### Finding the strain along [010] under uniaxial stress that gives Sc2AlGaO6 (Cm) a chosen volume per atom

We want to find the strain along [010] under uniaxial stress at which Sc2AlGaO6 (Cm) has a volume per atom of 11.20 Å³, within 0.01 Å³. To find it, we use calculations with MACE-MPA-0, carried out in MACE. Calculations are available only at the following settings: -3, -2, -1 and 0 %.

The search begins at −1 %, where the result is 11.26 Å³.

The value so far is too high. Since stretching a crystal usually gives it more volume, the next setting should lie on the side this indicates, so we try −3 %. It gives 11.13 Å³.

If we draw a straight line through the last two results, it meets the target near −1.9 %. We run at −2 %, the closest setting available, and obtain 11.20 Å³.

This lies close enough to the target, and we stop here.